One candidate at a time, the density of 12 crystals that contain oxygen is calculated with PBE in VASP until one comes to 4.442 g/cm³ within 0.100 g/cm³. The mean atomic mass of each candidate is already known and is listed below.

```
candidate  structure  mean atomic mass (u)
CaRu2PbO6       Imm2                    55
Ca2LiOsO6      Fm-3m                    37
LaNbSn2O6       C2/m                    57
Ti4O5           I4/m                    30
HfWH2O6          R-3                    46
Cu2SnO4       spinel                    44
HfSiO4         P-4m2                    45
TaBO4       I4_1/amd                    43
ScTaO4        Cmc2_1                    48
ZrTi3O8         Cmmm                    30
MgAl2O4         Pnma                    20
MgZn3O4       Pmc2_1                    36
```

In crystals that contain oxygen, as earlier results show, a higher density mostly accompanies a higher mean atomic mass. The search uses this as a guide.

The first candidate is TaBO4, with a density of 7.795 g/cm³.

Above target. Next is MgAl2O4, whose mean atomic mass is lower, at 20 u. It returns 3.632 g/cm³.

The result falls short, so a higher mean atomic mass is tried: ZrTi3O8, at 30 u, gives 4.455 g/cm³.

That matches the target of 4.442 g/cm³ within the tolerance, so this is the crystal looked for, found after three runs.